We search 11 crystals that contain cadmium for a Young's modulus of 28 GPa, allowing a tolerance of 2 GPa. Each candidate is treated individually with MACE at the MACE-MPA-0+D3(BJ) level.

Earlier calculations provide the mean nearest-neighbour distance for every candidate, as summarised in the following table.

```
candidate,structure,mean nearest-neighbour distance (Å)
CaY4CdSe8,F-43m,2.755
MgZn3CdSe5,R3m,2.490
Zn3CdSe4,P-43m,2.489
Be4CdTe4S,Imm2,2.352
CdSe,wurtzite,2.657
Zn3CdS4,P-43m,2.364
CdTe,wurtzite,2.835
Zn3Cd2HgS6,Pm,2.393
GaIn3Cd2O8,R-3m,2.112
CdHgS2,Cm,2.550
CdPbSeS,R3m,2.826
```

For crystals that contain cadmium, prior data suggest that the mean nearest-neighbour distance and the Young's modulus move in opposite directions: a larger mean nearest-neighbour distance mostly coincides with a lower Young's modulus. This relation is used to guide the search. The search starts with CdPbSeS, which gives 63 GPa. This result is too high, so a crystal with a larger mean nearest-neighbour distance is chosen next: CdTe, with a mean nearest-neighbour distance of 2.835 Å. It gives 28 GPa. With this result, the desired crystal has been found after two runs in total.